Task: determine the strain along [100] under uniaxial stress for which the volume per atom of Si4GeSn3 (Cm) equals 25.391 Å³ to within 0.030 Å³, using r2SCAN calculations in VASP 6.6.1. Only -2, -1, 0, +1 and +2 % may be used as settings for the runs.

A first calculation at 0 % yields 25.524 Å³. The current result is too high. Given that stretching a crystal usually gives it more volume, -2 % is the sensible next choice, and it yields 25.233 Å³. A linear estimate from the last two runs puts the target near -0.9 %. We take the closest setting, -1 %, and obtain 25.381 Å³. This falls within the tolerance, which ends the search.